### Finding the biaxial strain in the (110) plane that gives NaTl (Fd-3m) its wanted Fermi velocity

At which biaxial strain in the (110) plane does the Fermi velocity of NaTl (Fd-3m) reach 6.619 ×10⁵ m/s, within 0.020 ×10⁵ m/s? Calculations with PBE+D4 in CP2K 2026.2 answer this. Only the settings 0, +1, +2 and +3 % are available for a run, and the search stays within them.

Starting at +3 %, we find 6.555 ×10⁵ m/s.
The search starts at the end of the available range, but the value there is too low. As a result, every remaining candidate lies on one side, and +2 % comes next. It yields 6.666 ×10⁵ m/s.
The target of 6.619 ×10⁵ m/s lies between the results for +2 % and +3 %, two neighbouring settings, but neither result falls within the tolerance. The closest is +2 %, with 6.666 ×10⁵ m/s. A straight line between the two results reaches the target at about +2.4 %.